**Searching gallium-doped crystals for a chosen maximum gap near the Fermi level**

Here the task was to find, among 11 gallium-doped crystals, a crystal with a maximum gap near the Fermi level of 1.37 eV (tolerance 0.10 eV). We worked through them one by one with HSE06 calculations in VASP 6.6.1. Earlier calculations had already given us the change in volume per atom of all the candidates. They are listed here.

\begin{tabular}{lrrr}
\hline
candidate & crystal structure & defect & change in volume (\%) \\
\hline
AgInTe2 & P-4m2 & Ga-doped, cell of 32 atoms & -1.264 \\
SiC2N4 & Pn-3m & Ga-doped, cell of 56 atoms & 0.737 \\
BN & zinc blende & Ga-doped, cell of 54 atoms & 3.168 \\
MgO & rock salt & Ga-doped, cell of 32 atoms & 2.091 \\
Mg2C & antifluorite & Ga-doped, cell of 24 atoms & -0.961 \\
GeN2 & Pa-3 & Ga-doped, cell of 24 atoms & 1.065 \\
Cu2HgSiTe4 & I-42m & Ga-doped, cell of 40 atoms & -0.053 \\
AlCdAsSe & R3m & Ga-doped, cell of 28 atoms & 0.115 \\
InAgSe2 & I-42d & Ga-doped, cell of 40 atoms & -1.184 \\
MgSiP2 & I-42d & Ga-doped, cell of 64 atoms & 0.454 \\
AlAgO2 & P6\_3/mmc & Ga-doped, cell of 32 atoms & 1.170 \\
\hline
\end{tabular}

The choice was guided by earlier results for gallium-doped crystals, where those with a larger change in volume per atom mostly also had a larger maximum gap near the Fermi level. We picked Ga-doped InAgSe2 to start with, and it came out at 1.09 eV. To bring the value up, the next pick had a larger change in volume per atom. It was Ga-doped Mg2C, whose change in volume per atom was −0.961 %, and the result was 1.30 eV. That matched 1.37 eV, which made this the crystal we had been after.